### Screening crystals of space group P2/m that contain oxygen for a target shear modulus

This search looks for a shear modulus of 102.2 GPa, within 2.0 GPa, among 9 crystals of space group P2/m that contain oxygen. Each candidate is calculated in turn, using PBE in the unnamed code. The following table gives the known mean nearest-neighbour distance of the candidates. All values are from earlier calculations.

```json
[
  {"candidate": "SiGe3O8", "mean nearest-neighbour distance (Å)": 1.8536},
  {"candidate": "SiSn3O8", "mean nearest-neighbour distance (Å)": 1.9567},
  {"candidate": "KLaZrTiO6", "mean nearest-neighbour distance (Å)": 2.1344},
  {"candidate": "Si3SnO8", "mean nearest-neighbour distance (Å)": 1.8287},
  {"candidate": "Mg3CdO4", "mean nearest-neighbour distance (Å)": 2.1659},
  {"candidate": "NaLaZrTiO6", "mean nearest-neighbour distance (Å)": 2.1074},
  {"candidate": "TaW3O8", "mean nearest-neighbour distance (Å)": 1.9947},
  {"candidate": "SiGe2SnO8", "mean nearest-neighbour distance (Å)": 1.8840},
  {"candidate": "ZrHf3O8", "mean nearest-neighbour distance (Å)": 2.1056}
]
```

The choice follows a trend seen in earlier results for crystals of space group P2/m that contain oxygen. When the mean nearest-neighbour distance is larger, the shear modulus is mostly lower.

We start with SiGe3O8. It gives 138.0 GPa. Above the target, so we move to a larger mean nearest-neighbour distance. TaW3O8 has 1.9947 Å and gives 137.3 GPa. The result is above the target. Next is Mg3CdO4, whose mean nearest-neighbour distance is larger, at 2.1659 Å. It gives 82.9 GPa. A straight line through the last two results points to a mean nearest-neighbour distance of about 2.1052 Å. So ZrHf3O8, with 2.1056 Å, is next. This gives 98.8 GPa. After four runs, the search stopped without a hit. The expected range for the mean nearest-neighbour distance is 1.9947 Å to 2.1056 Å. This follows from the results and the rule used to pick candidates. No untried candidate is inside this range. The best result was 98.8 GPa, for ZrHf3O8.